Calculations with PBEsol in Quantum ESPRESSO 7.5 were run for Rb4CuIrC4 (P-3m1) to find the share of Rb replaced by Cs giving a formation energy of 0.2051 eV/atom, within 0.0020 eV/atom. Runs could be carried out only at 0, 25, 50, 75 and 100 %.

We started at 75 %, which gave 0.2183 eV/atom.

Because the value was too high and one run could not tell the direction, the next run was placed at 100 %. It gave 0.2046 eV/atom.

That met the target: at 100 %, the result was 0.2046 eV/atom, after two runs in total.

Interpolation between the runs placed the exact value of 0.2051 eV/atom at about 99.1 %.